Find, with GFN1-xTB in tblite 0.8.0, the strain along [11-20] under uniaxial stress that gives WMoSe2S2 (P3m1) a minimum direct gap of 1.293 eV within 0.009 eV. Runs are possible only at -1, 0, +1 and +2 %.

A first run at 0 % yields 1.276 eV. Too low, so a probe at +1 % follows and gives 1.231 eV. The last step led away from the target. The other side, at -1 %, gives 1.322 eV. The target 1.293 eV lies between the results for -1 % and 0 %, but neither is within the tolerance. Closest is 0 %, with 1.276 eV. A straight line between the two reaches the target at about -0.4 %.